Sought: the share of S replaced by Se at which TaCu3S4 (P-43m) has a volume per atom of 21.08 Å³, within 0.09 Å³. Calculated with PBEsol in GPAW. No settings other than 0, 25, 50, 75 and 100 % are available for runs.

At 75 % the result is 21.58 Å³. This is too high, and one run does not show which way to go. A second run at 25 % gives 20.64 Å³.

A linear estimate through the last two results gives about 48 %. Nearest available is 50 %: 21.10 Å³. That is close enough to the target, so the search stops here.